# Picking one of the crystals that contain gallium by its effective electron mass

The target is an effective electron mass of 0.511 mₑ, with a tolerance of 0.010 mₑ. There are 8 crystals that contain gallium to choose from. We calculate them one at a time, with revPBE+D3(BJ) in CP2K 2026.2. All structures had been relaxed in advance. That relaxation used PBEsol, a different method. For each candidate, the minimum direct gap has been calculated before. These values are collected below.

| candidate | minimum direct gap (eV) |
|---|---|
| SrGa2As2 (P2_1/c) | 1.28 |
| LiGaTeS (R3m) | 1.62 |
| Al2Ga2InAs5 (I-4m2) | 0.73 |
| NaGaTeS (R3m) | 1.00 |
| GaInN2 (Cm) | 0.57 |
| KGaTeS (R3m) | 0.81 |
| AlGa2In2P5 (R3m) | 1.00 |
| La2AlGaO6 (I4/m) | 3.65 |

For crystals that contain gallium, a larger minimum direct gap mostly goes with a larger effective electron mass. Earlier results show this. It helps us pick the next candidate.

The first candidate is LiGaTeS. Its effective electron mass comes out as 0.283 mₑ. This falls short of the target. Next we look for a larger minimum direct gap. We take La2AlGaO6, whose minimum direct gap is 3.65 eV. It yields 0.517 mₑ. This crystal fits. The search is over.